We look for the strain along [0001] under uniaxial stress that brings the minimum optical phonon frequency of Al2O3 (R-3c) to 271.36 cm⁻¹ within 2.00 cm⁻¹, using PET-OMat-S in UPET 0.3.1. The set of possible settings consists of 0, +1.5, +3 and +4.5 % and nothing in between.

The first run, at 0 %, gives 293.45 cm⁻¹. The run at the extreme setting returns a value above the target. This leaves settings on one side only, and the next candidate there is +1.5 %. It yields 283.20 cm⁻¹. The linear estimate from the last two runs points to about +3.2 %. We run at +3 %, the closest available setting, and obtain 271.30 cm⁻¹. This matches the target 271.36 cm⁻¹ within the tolerance, so no further run is needed. The search uses three runs.